Which of 8 crystals of space group P6/mmm has a formation energy of 0.42 eV/atom, to within 0.02 eV/atom? To answer this, the formation energy is calculated candidate by candidate with PBE+D3(BJ), using CP2K. For each candidate, the volume per atom is already known from previous calculations, as the table shows.

| candidate | volume per atom (Å³) |
|---|---|
| Ag2P | 17.2 |
| SrSi2 | 21.8 |
| Ag2Pb | 21.5 |
| BaSi2 | 24.2 |
| Ag2Bi | 21.9 |
| SrAu2 | 24.9 |
| CaSi2 | 19.5 |
| Ag2Hg | 18.8 |

For crystals of space group P6/mmm, earlier results indicate that a larger volume per atom mostly comes with a lower formation energy, so the next candidate is picked accordingly.

The calculation for Ag2Pb, the first candidate, yields 0.15 eV/atom. Since the result lies below the target, we turn to a crystal with a smaller volume per atom, namely CaSi2 at 19.5 Å³. It gives -0.32 eV/atom. The calculation for CaSi2 does not follow the rule of thumb and leaves the value further from the target. The volume per atom is therefore not the sole factor, and the search continues. Because the last result is too low, we move to Ag2P, whose volume per atom of 17.2 Å³ is smaller. The calculation yields 0.41 eV/atom. Since the value falls inside the tolerance, the search ends here with this crystal as the one sought.